# A screen of films that contain nickel for a desired net spin moment per atom

Among 9 films that contain nickel, the search is for a crystal with a net spin moment per atom of 0.952 μB, within 0.050 μB, and the candidates are taken one by one and calculated with vdW-DF-cx using SIESTA 5.4.2. The crystal structures used in these calculations had previously been relaxed with PBE.

The table below gives the density of states near the Fermi level of the candidates, taken from earlier calculations.

```
candidate	crystal structure	film	DOS within 0.2 eV of the Fermi level (states/eV per atom)
NiPd(100)	Pmmn	8.1 Å	1.8
NiO(001)	rock salt	8.4 Å	0.8
CoNiPt(001)	P2/m	12.8 Å	1.3
NiPt(11-20)	WC type	9.5 Å	1.7
Fe3Ni2(001)	Immm	13.3 Å	0.9
Ni3Pt2(001)	C2/m	4.2 Å	1.9
FeNi(11-20)	WC type	8.8 Å	1.0
FeNi3(111)	Cu3Au type	4.1 Å	1.2
Ni2Pd(11-20)	P-3m1	5.3 Å	2.0
```

Among films that contain nickel, a higher density of states near the Fermi level has mostly gone together with a smaller net spin moment per atom in earlier results, which provides a guide for the search.

1. The first candidate is NiPt(11-20), and its net spin moment per atom is calculated to be 0.527 μB.
2. The result is too low, so a candidate with a lower density of states near the Fermi level is needed, and CoNiPt(001), at 1.3 states/eV per atom, gives 0.971 μB.

This crystal thus meets the target of 0.952 μB, which concludes the search.